### The strain along [0001] under uniaxial stress at which GaIn3Se4 (P3m1) reaches a target minimum direct gap

The task: find the strain along [0001] under uniaxial stress at which GaIn3Se4 (P3m1) has a minimum direct gap of 0.339 eV, to within 0.008 eV. We compute with PBE+D3(BJ) in VASP. The set of possible settings consists of -1, -0.5, 0, +0.5 and +1 % and nothing in between.

We start at +0.5 % and obtain 0.358 eV.

That is too high, and one run does not show which way to go, so we try −0.5 %. It gives 0.283 eV.

The runs at −0.5 % and +0.5 % bracket the target. We try 0 % in between and obtain 0.319 eV.

Between the neighbouring settings 0 % and +0.5 % the result passes the target 0.339 eV, but neither run lands within the tolerance. Of the two, +0.5 % gives the closer value, 0.358 eV. Interpolating linearly, we place the target at roughly +0.26 %.

The table lists every run described above, in the order in which we make them.

| strain (%) | minimum direct gap (eV) |
|---|---|
| 0.5 | 0.358 |
| −0.5 | 0.283 |
| 0 | 0.319 |